## Matching a wanted maximum zone-centre phonon frequency without LO shift within crystals of two elements

The task is to pick out, from 11 crystals of two elements, one with a maximum zone-centre phonon frequency without LO shift of 459.79 cm⁻¹ within 10.00 cm⁻¹. The candidates are calculated singly with PET-OMAD-S in UPET.

The table below collects the mean nearest-neighbour distance of each candidate, taken from earlier calculations.

\begin{tabular}{lr}
\hline
candidate & mean nearest-neighbour distance (Å) \\
\hline
AuSn3 (Cu3Au type) & 3.22 \\
NaPt2 (cubic Laves) & 2.80 \\
ZrSi (Cmcm) & 2.59 \\
LuC2 (I4/mmm) & 1.66 \\
VO (rock salt) & 2.06 \\
Si3Sn (Fmm2) & 2.42 \\
Ag2Mo3 (C2/m) & 2.60 \\
YZn5 (P6/mmm) & 2.63 \\
VMo (CsCl type) & 2.63 \\
In6Se7 (P2\_1/m) & 2.72 \\
CaGe (Cmcm) & 2.82 \\
\hline
\end{tabular}

Among crystals of two elements, a larger mean nearest-neighbour distance has mostly gone with a lower maximum zone-centre phonon frequency without LO shift in earlier results, so that is our guide here.

1. The search opens with Ag2Mo3. Its maximum zone-centre phonon frequency without LO shift is 215.16 cm⁻¹.
2. The value is too low, so we went for Si3Sn, which has a smaller mean nearest-neighbour distance of 2.42 Å. It gives 458.64 cm⁻¹.

That matches the target of 459.79 cm⁻¹, so this crystal is our answer and the search is done.